The aim is to identify which of 9 crystals of four elements has a bulk modulus of 235.28 GPa, within 9.00 GPa. The bulk modulus is calculated for one candidate at a time, using PET-OMat-S in UPET. For all candidates, the mean nearest-neighbour distance has already been calculated. The values are collected below.

| candidate | structure | mean nearest-neighbour distance (Å) |
|---|---|---|
| TiTa4Al18W | Cmmm | 2.71 |
| ZrHf2CN2 | P3m1 | 2.26 |
| NiCu3Sb3As5 | Pm | 2.48 |
| La2ZnP2Te | P-6m2 | 2.64 |
| TiNbCN | I4_1md | 2.15 |
| K2NbVO6 | P4/mmm | 2.11 |
| TaCr3CN3 | P3m1 | 2.07 |
| HfTa2NbC4 | C2/m | 2.25 |
| Hg8Te3Se4S | P3m1 | 2.73 |

Previous calculations on crystals of four elements show a tendency for the bulk modulus to be lower when the mean nearest-neighbour distance is larger. This tendency informs the choice of the next candidate.

The first candidate is TiTa4Al18W, whose bulk modulus comes out as 128.77 GPa. The value lies below the target. The search therefore moves to ZrHf2CN2, whose mean nearest-neighbour distance of 2.26 Å is smaller, and obtains 230.52 GPa. The value agrees with the target of 235.28 GPa within the tolerance, so this crystal is the one being looked for.